Among 11 ruthenium-doped crystals, one with a gap between filled and empty levels of 0.976 eV, within 0.070 eV, is wanted. Calculations with HSE06 in the unnamed code treat one candidate at a time. Earlier calculations give the distance to the site's neighbours of every candidate. These values are collected in the following table.

| candidate | crystal structure | defect | mean distance to neighbours (Å) |
|---|---|---|---|
| CuInS2 | I-42d | Ru-doped, cell of 40 atoms | 2.4225 |
| Ta3N5 | Cmcm | Ru-doped, cell of 48 atoms | 2.0512 |
| SnO2 | P4_2/mnm | Ru-doped, cell of 24 atoms | 1.9974 |
| KNbO3 | Amm2 | Ru-doped, cell of 40 atoms | 1.9735 |
| Cu2ZnSnS4 | I-42m | Ru-doped, cell of 32 atoms | 2.3962 |
| Ta2O5 | Cmmm | Ru-doped, cell of 28 atoms | 1.9346 |
| LiNbO3 | R-3 | Ru-doped, cell of 40 atoms | 1.9514 |
| ZrO2 | P2_1/c | Ru-doped, cell of 24 atoms | 2.1418 |
| Al2O3 | R-3c | Ru-doped, cell of 70 atoms | 2.0174 |
| GeTe | R3m | Ru-doped, cell of 32 atoms | 2.7573 |
| LiLa2FeO6 | R-3 | Ru-doped, cell of 40 atoms | 1.9231 |

Among ruthenium-doped crystals, a larger distance to the site's neighbours has in earlier results mostly gone together with a smaller gap between filled and empty levels. The search draws on this tendency. We begin with Ru-doped KNbO3, which gives 2.638 eV. The value lies above the target. A larger distance to the site's neighbours is called for, and Ru-doped CuInS2, at 2.4225 Å, gives 0.952 eV. With this result the target is met within the tolerance. This crystal is the answer, and the search took two runs.